The task is to find, among 11 sheets that contain tellurium, a crystal with a minimum direct gap of 1.294 eV, within 0.040 eV. Candidates are calculated one at a time with HSE06+D3 in VASP 6.6.1. Previously calculated values of mean nearest-neighbour distance are as follows.

```
candidate          form  mean nearest-neighbour distance (Å)
SiSbTe3    single layer                                2.583
ScSiTe3    single layer                                2.553
YSiTe3         3 layers                                2.587
In2TeSe        2 layers                                2.739
InGeTe3    single layer                                2.626
Sn4TeS7    single layer                                2.590
SiBiTe3        3 layers                                2.599
Bi2Te3         3 layers                                3.083
SiTe2          2 layers                                2.507
Sb2Te2Se       2 layers                                2.903
GeSbTe3    single layer                                2.648
```

In earlier results for sheets that contain tellurium, the minimum direct gap is mostly smaller when the mean nearest-neighbour distance is larger. This relation is used to select the next candidate.

The calculation for YSiTe3, chosen first, gives a minimum direct gap of 1.716 eV. This is above the target, so the next candidate has a larger mean nearest-neighbour distance: In2TeSe, with a mean nearest-neighbour distance of 2.739 Å. It gives 1.622 eV. Too high. Moving to a larger mean nearest-neighbour distance, the next candidate is Sb2Te2Se (2.903 Å), with a result of 0.760 eV. The search ends without a match. From the results so far and the rule that guided the search, the wanted crystal should have a mean nearest-neighbour distance between 2.739 Å and 2.903 Å, but none of the untried candidates lies in that interval. The closest result was that of In2TeSe, at 1.622 eV.